# Screening crystals of space group I4/mmm for a crystal with a given volume per atom

We screen 15 crystals of space group I4/mmm for a volume per atom of 27.056 Å³, allowing 0.800 Å³, with sequential MACE-MPA-0 calculations in MACE. For every candidate, the mean atomic mass is already known and appears in the table below.

```
candidate,mean atomic mass (u)
Fe4Co4N,52.57
NaIn2,84.21
Sc2AlInN4,35.97
HfNb2CN2,67.39
Ba2SrCaNb4O12,48.30
Y4Sb2O,87.88
Co4Ni3,58.83
Hf2VN3,74.99
BaMnSb2,108.95
Sn4PbTe4Se,127.14
GdC2,60.42
ScNbSi4,41.70
LaC2,54.31
SnPb2S3,104.88
ZrTi2Si2,48.63
```

For crystals of space group I4/mmm, a higher mean atomic mass mostly goes with a larger volume per atom in earlier results. We use this trend to choose the next candidate.

The first candidate is Fe4Co4N, whose volume per atom comes out at 10.947 Å³. A higher mean atomic mass should raise the result, so we calculate BaMnSb2, with 108.95 u, and find 30.773 Å³. A linear estimate from the last two results places the target near a mean atomic mass of 98.38 u. The nearest remaining candidate, SnPb2S3 with 104.88 u, yields 26.499 Å³. With this result inside the tolerance, the search identifies this crystal and concludes after three runs.